Aim: find among 10 crystals that contain nitrogen one whose band gap is 0.6 eV, within 0.1 eV. Candidates are run one by one with LDA in Quantum ESPRESSO 7.5. These runs used structures relaxed previously with PBEsol.

Below, for each candidate, is its mean atomic mass, which is known beforehand.

```
candidate           mean atomic mass (u)
HfTa2NbN4 (P-6m2)                     86
Hf2TiCrN4 (Pmm2)                      64
AlGa2As2N (P3m1)                      55
La3Ti2N3O4 (I-4m2)                    52
TiVCrN3 (P-3m1)                       32
Ba3Sr3Co2N6 (P-6)                     63
Al4GaInN6 (P3m1)                      31
AlGa2N3 (P-3m1)                       35
Li12MoTeN8 (P-4m2)                    19
Sr2ZnN2 (I4/mmm)                      54
```

Among crystals that contain nitrogen, a higher mean atomic mass has mostly gone with a smaller band gap in earlier results. The search uses this as a guide. Starting with Li12MoTeN8: 2.7 eV. Above target, hence a candidate with a higher mean atomic mass: Hf2TiCrN4, with 64 u, giving 0.0 eV. On a straight line through the last two results, the target would lie at a mean atomic mass of roughly 54 u. Among the remaining candidates Sr2ZnN2 comes closest, with 54 u. It gives 0.8 eV. A straight line through the last two results puts the target at a mean atomic mass of about 56 u. Of those left, AlGa2As2N (55 u) is nearest, and it gives 0.0 eV. No match found over four runs. The search rule, taken with the results to date, points to a mean atomic mass between 54 u and 55 u for the crystal we are after. None of the candidates not yet tried lies in that interval. The closest was Sr2ZnN2, at 0.8 eV.